### Finding a crystal with a set band gap among crystals of three elements

Which of these 11 crystals of three elements has a band gap of 0.916 eV, within 0.200 eV? To answer that, the candidates were calculated one at a time with PBE+D3(BJ) in ABINIT. Previous calculations provide the formation energy of all candidates, as follows:

```
candidate,structure,formation energy (eV/atom)
AuBiO2,P4mm,-0.313
HgBiO2,P4mm,-0.516
RbClO3,R3m,-0.813
ZnPbI4,P3m1,-0.832
AlB5Sb6,P-6m2,0.985
ZnCdCl4,C2/m,-1.193
Cs2SnI6,Fm-3m,-1.259
Cs2SiF6,Fm-3m,-3.205
HgIBr,P-4m2,-0.598
Ga4Se3S,P3m1,-0.594
GaGeTe,R-3m,-0.206
```

For crystals of three elements, earlier results suggest a trend: the formation energy and the band gap tend to move in opposite directions, so those with a higher formation energy mostly have a smaller band gap. This guides which one to pick.

Starting with AlB5Sb6, the calculated band gap is 0.000 eV. Since the value falls short, the next candidate is GaGeTe, whose formation energy of -0.206 eV/atom is lower. The result is 0.000 eV. This is less than the target, which points toward a lower formation energy. Ga4Se3S, with -0.594 eV/atom, gives 0.891 eV. This is close enough to the target of 0.916 eV, so the search ends here, after three runs.